# Biaxial strain in the (110) plane as a handle on the band gap of Ba2CaWO6 (I4/m)

In this exercise, the biaxial strain in the (110) plane is varied until the band gap of Ba2CaWO6 (I4/m) lies within 0.005 eV of 4.685 eV. The band gap is calculated with HSE06@PBE in GPAW. The crystal structures were relaxed beforehand with PBEsol, a different method from the one used for these values. Runs can only be set up at the following settings: -1.2, 0, +1.2 and +2.4 %.

The first run, at 0 %, gives 4.732 eV. Next, to find out which way to move from a value that is too high, we run at -1.2 %: 4.734 eV.

The last step went the wrong way, so the next run is at +1.2 %, on the other side. It gives 4.682 eV. With this, the result is within the tolerance and we stop after three runs.